The aim was to find the biaxial strain in the (001) plane that brings the volume per atom of Si2GeSn3N8 (Pm) to 14.22 Å³, within 0.03 Å³. The calculations used MACE-MPA-0 in MACE. Calculations are available only at -1.5, 0, +1.5 and +3 %.

We started at 0 % and obtained 13.97 Å³.

So far the result is too low. It is known that stretching a crystal usually gives it more volume. The search therefore moves to +1.5 %. There the value is 14.20 Å³.

This meets the tolerance. In total, the search required two runs.